Target longitudinal speed of sound among crystals that contain aluminium

Which of 13 crystals that contain aluminium has a longitudinal speed of sound of 5.53 km/s, within 0.20 km/s? Longitudinal speed of sound is calculated for one candidate at a time with LDA in CP2K.

The volume per atom of each candidate is known from earlier calculations:

| candidate | structure | volume per atom (Å³) |
|---|---|---|
| ScAlN2 | R-3m | 9.5 |
| AlInBSb3 | Cc | 25.8 |
| AlGaS3 | R3c | 17.1 |
| InAlN2 | P3m1 | 12.7 |
| ScAlO3 | R3c | 9.4 |
| AlGaIn2Sb2As2 | Pmm2 | 27.7 |
| Al4SbAsP2 | Pmm2 | 22.5 |
| AlInP2 | P3m1 | 22.3 |
| AlGaCuAgTe4 | I-4 | 27.9 |
| Ca2AlSb | Amm2 | 26.8 |
| AlInO3 | R3c | 10.0 |
| AlGa3P4 | P-4m2 | 19.8 |
| AlGaSbP | P3m1 | 23.7 |

The choice of the next candidate follows a trend seen in earlier results for crystals that contain aluminium: a larger volume per atom mostly comes with a lower longitudinal speed of sound.

1. The search starts with AlGa3P4, which gives 6.56 km/s.
2. The value is too high. AlGaSbP, whose volume per atom is larger at 23.7 Å³, is calculated next and gives 5.14 km/s.
3. A straight line through the last two results puts the target at a volume per atom of about 22.6 Å³. Of the candidates left, Al4SbAsP2 comes nearest, at 22.5 Å³, and it gives 6.24 km/s.

No untried candidate has a volume per atom in the interval from 22.5 Å³ to 23.7 Å³, which is where the results so far and the search rule place the wanted crystal. The search therefore ended without finding it. The closest result was 5.14 km/s, obtained for AlGaSbP.